Here is the search for a Debye temperature of 629.5 K, within 10.0 K, among 11 crystals of space group R-3 that contain oxygen. Each candidate was calculated in turn with r2SCAN in the unnamed plane-wave code.

For each candidate, the volume per atom is known from previous calculations:

| candidate | volume per atom (Å³) |
|---|---|
| Ca2ScBiO6 | 13.172 |
| GaIn3O6 | 12.387 |
| Al3GaO6 | 9.257 |
| LiNbO3 | 11.137 |
| MgGeO3 | 9.695 |
| HfNiO3 | 11.233 |
| TiNiO3 | 10.002 |
| Lu3GaO6 | 12.754 |
| NaNbO3 | 12.805 |
| Li2NbVO6 | 9.826 |
| GaInO3 | 11.127 |

The guide here was a trend from earlier results for crystals of space group R-3 that contain oxygen, in which a larger volume per atom mostly comes with a lower Debye temperature. Li2NbVO6 came first and gave 782.5 K. Too high, so I picked HfNiO3, whose volume per atom of 11.233 Å³ is larger. Its result was 446.1 K. A straight line through the last two results puts the target at a volume per atom of about 10.466 Å³. Of the candidates left, TiNiO3 comes nearest (10.002 Å³), and it gave 651.8 K. To bring the value down, I chose GaInO3, with a larger volume per atom of 11.127 Å³, and it gave 510.0 K. Unfortunately, the search ended without finding it. What the results and the search rule point to is a volume per atom between 10.002 Å³ and 11.127 Å³, and there is no untested candidate left in that range. The closest value was that of TiNiO3, at 651.8 K.